Which of 16 crystals of space group P2_1/c has a formation energy of -1.110 eV/atom, within 0.100 eV/atom? We calculate the formation energy one candidate at a time with MACE-MPA-0 in MACE. The following table gives the volume per atom of the candidates, taken from earlier calculations.

| candidate | volume per atom (Å³) |
|---|---|
| HfSe2 | 22.96 |
| Rb2SnI6 | 46.36 |
| TaNO | 10.86 |
| ScNbO4 | 11.26 |
| CaLa2SnO6 | 14.62 |
| ZnGeN2 | 12.44 |
| Li2SO4 | 12.44 |
| La2MgTiO6 | 12.50 |
| La2Te2BrCl | 29.65 |
| SiP2O7 | 9.77 |
| La2ScAlO6 | 12.29 |
| GeSe2O6 | 14.86 |
| TiIrO4 | 10.09 |
| TaAsO | 15.85 |
| GeTe2O6 | 15.99 |
| SnPSe3 | 27.79 |

We choose candidates using a trend from earlier results for crystals of space group P2_1/c: where the volume per atom is larger, the formation energy is mostly higher.

First comes GeTe2O6, with a result of -1.409 eV/atom.

Since the value is too low, we try HfSe2, which has a larger volume per atom (22.96 Å³). It gives -1.172 eV/atom.

This crystal meets the target of -1.110 eV/atom, so the search ends after two runs.